Which strain along [100] under uniaxial stress gives GeO2 (rutile) a minimum direct gap of 3.124 eV, within 0.005 eV? Calculations with G0W0@PBE in VASP 6.6.1 will tell us. One thing to keep in mind is that the structures were relaxed beforehand with a different method, PBE. Our options for the calculation are -1.6, -0.8, 0, +0.8 and +1.6 %. Any answer has to be one of these.

At 0 %, the first calculation comes out at 3.055 eV. Too low, then. With a single point there's no telling which direction helps, so we try -0.8 % and get 3.087 eV. From a linear estimate based on the last two runs, the target should be near -1.72 %, so the next run is at -1.6 %, the nearest available, giving 3.126 eV. So we are within the tolerance of the target and can stop here.